The question was what strain along [001] under uniaxial stress brings the mean nearest-neighbour distance of Co3Ni2Si10 (C2/m) to 2.302 Å, give or take 0.001 Å. I searched for the answer with PET-OMat-S in UPET. Of all the settings, only -2, -1, 0, +1 and +2 % are open to me for runs.

At 0 %, the first result was 2.308 Å.

The last result was too high, and since stretching a crystal usually moves its atoms apart, −2 % was the sensible next setting. That run gave 2.296 Å.

A linear estimate from the two latest runs gives about −1.0 %. The nearest available setting is −1 %, and there the result was 2.302 Å.

That falls within the tolerance, so I did not need further runs. It took three runs in all.